# KNbO3 (cubic perovskite): setting the volume per atom by adjusting the strain along [111] under uniaxial stress

The aim was a volume per atom of 12.332 Å³ for KNbO3 (cubic perovskite), within 0.009 Å³, by adjusting the strain along [111] under uniaxial stress. All runs were LDA calculations in SIESTA. I should mention that I'm limited to -1.2, 0, +1.2 and +2.4 %, and runs at any other setting aren't possible.

To begin with I did a run at 0 % and got 12.392 Å³. So far the value had come out too high. As stretching a crystal usually gives it more volume, the sensible next step was −1.2 %, and that run gave 12.328 Å³. This meets the target of 12.332 Å³. The answer is therefore −1.2 %, with 12.328 Å³, found in two runs.